We sought, among 16 crystals that contain silicon, one with a minimum direct gap of 2.9 eV, within 0.2 eV. The minimum direct gap was calculated for one candidate at a time, using PBE in the unnamed code.

As a starting point, the following table gives the shortest interatomic distance of each candidate from earlier calculations.

| candidate | structure | shortest distance (Å) |
|---|---|---|
| ZnSiP2 | chalcopyrite | 2.272 |
| SiC | P6_422 | 1.940 |
| Si3N4 | P6_3/m | 1.743 |
| SiS2 | I-42d | 2.154 |
| SiC | zinc blende | 1.896 |
| SiO2 | P3_121 | 1.625 |
| SiO2 | P3_221 | 1.626 |
| CaAlSiH | P3m1 | 1.754 |
| SiC | Pnma | 1.840 |
| RuSi | P2_13 | 2.392 |
| SiC | Pm-3n | 1.894 |
| Mg2Si | Fm-3m | 2.756 |
| SiC | P6_3mc | 1.893 |
| SiC | wurtzite | 1.893 |
| SiO2 | P6_222 | 1.623 |
| MoSi2 | P6_222 | 2.563 |

The choice of the next candidate was based on earlier results for crystals that contain silicon, in which a larger shortest interatomic distance mostly accompanies a smaller minimum direct gap.

The first candidate, ZnSiP2, gives a minimum direct gap of 1.4 eV. Next, SiC (P6_422) was chosen for its smaller shortest interatomic distance of 1.940 Å, since the previous value was too low. It yields 3.0 eV. Accordingly, this is the crystal being sought, found after two runs.